Progress on finding a wanted minimum direct gap among crystals that contain yttrium

This report follows a search among 11 crystals that contain yttrium. The target is a minimum direct gap of 2.02 eV within 0.10 eV, and we calculate each candidate with rev-vdW-DF2 in VASP. These calculations start from structures that we relax beforehand with PBE.

We already know the mean atomic mass of all candidates, as the following table shows.

```
candidate         mean atomic mass (u)
YAl2In2N5 (Cm)                      44
YTaO4 (P-4m2)                       56
YScGa4N6 (Cm)                       41
YSc2In2N5 (Immm)                    48
LaLuY2O6 (P3m1)                     59
YTaO4 (P2/c)                        56
Y2Sc3GaN6 (Cm)                      39
Y2Sc3AlN6 (Cm)                      35
YTaO4 (C2/c)                        56
LaYAl2O6 (R32)                      38
LaYO3 (P-3m1)                       55
```

The search relies on earlier results for crystals that contain yttrium, in which a higher mean atomic mass mostly comes with a larger minimum direct gap.

1. The first candidate is YTaO4 (C2/c), and its minimum direct gap comes out at 4.23 eV.
2. We are above the target and move to a lower mean atomic mass: YScGa4N6, at 41 u, yields 2.60 eV.
3. The linear estimate through the last two points is a mean atomic mass of 36 u. The nearest candidate still open is Y2Sc3AlN6, with 35 u. The result is 0.73 eV.
4. By linear estimate from the last two results, the target lies near a mean atomic mass of 39 u. The closest remaining candidate, Y2Sc3GaN6 at 39 u, gives 0.83 eV.

With four runs complete, we find no crystal that meets the goal of 2.02 eV. The data and the guiding rule call for a mean atomic mass from 39 u to 41 u, and no untried candidate lies in that window. The closest we get is 2.60 eV, for YScGa4N6.